**Target maximum zone-centre phonon frequency without LO shift: a search over crystals that contain antimony**

Which of 8 crystals that contain antimony has a maximum zone-centre phonon frequency without LO shift of 275.8 cm⁻¹, within 7.0 cm⁻¹? The maximum zone-centre phonon frequency without LO shift is calculated one candidate at a time with PBE+D3 in GPAW. For each candidate, the mean atomic mass is known in advance. The values are:

| candidate | mean atomic mass (u) |
|---|---|
| InSb (wurtzite) | 118.3 |
| In2SbP (P-4m2) | 95.6 |
| GaSb (zinc blende) | 95.7 |
| InSb (zinc blende) | 118.3 |
| InBSbAs (P3m1) | 80.6 |
| AlGaSbAs (P3m1) | 73.3 |
| AlSb (zinc blende) | 74.4 |
| Ga4Bi2SbP (I-42m) | 106.2 |

Earlier data on crystals that contain antimony show a trend. A higher mean atomic mass mostly comes with a lower maximum zone-centre phonon frequency without LO shift.

First candidate: GaSb. Result: 216.7 cm⁻¹.

Too low. Next is InBSbAs, whose mean atomic mass is lower at 80.6 u. The result is 570.4 cm⁻¹.

Drawing a straight line through the last two results gives a mean atomic mass near 93.2 u. Next is In2SbP, with 95.6 u. It gives 274.7 cm⁻¹.

This crystal matches the target. No further candidates are needed.